For AlGaIn2Sb4 (Pmm2), the lattice parameter a depends on the share of Sb replaced by As. The aim is a lattice parameter a of 4.396 Å, within 0.020 Å. We calculate it with PBEsol in VASP. Only the settings 0, 25, 62.5, 87.5 and 100 % can be computed. Values between them are not available.

At 87.5 %, the starting point, the value is 4.195 Å. The result lies too low. A single run cannot tell us the direction. A second run at 62.5 % gives 4.290 Å.

On a linear estimate, the target lies at about 35 %. The nearest setting we can use is 25 %. There the value is 4.383 Å. The result is close enough to 4.396 Å. The search is complete after three runs.